Calculations with r2SCAN in Quantum ESPRESSO 7.5 are used to find, among 10 crystals that contain cadmium, a crystal whose effective electron mass equals 0.234 mₑ to within 0.010 mₑ. Only one candidate is calculated at a time. Prior to these calculations, all structures had been relaxed with PBE.

The candidates are listed below together with their band gap, taken from earlier calculations.

| candidate | band gap (eV) |
|---|---|
| MnCdS2 (Cm) | 1.77 |
| MgZn2CdO4 (P3m1) | 0.80 |
| MgZn2CdS4 (P3m1) | 2.03 |
| RbCdF3 (cubic perovskite) | 3.77 |
| MgCd2S3 (P6_3mc) | 1.93 |
| BaCdF4 (P4/mmm) | 4.34 |
| Zn2CdHgS4 (P3m1) | 0.94 |
| Mg2ZnCdO4 (Pm) | 1.61 |
| BaCd2P2 (P-3m1) | 0.95 |
| Cd2HgS3 (P3m1) | 0.54 |

In earlier results for crystals that contain cadmium, the band gap and the effective electron mass mostly increase together. This relation, limited to crystals that contain cadmium, served as a guide in the search.

Starting with BaCdF4, a value of 0.521 mₑ is obtained. This result is too high, so a crystal with a smaller band gap is taken next: MnCdS2, with a band gap of 1.77 eV. It gives 0.227 mₑ. As this value lies within the tolerance of the target, the search among the crystals was concluded with this candidate.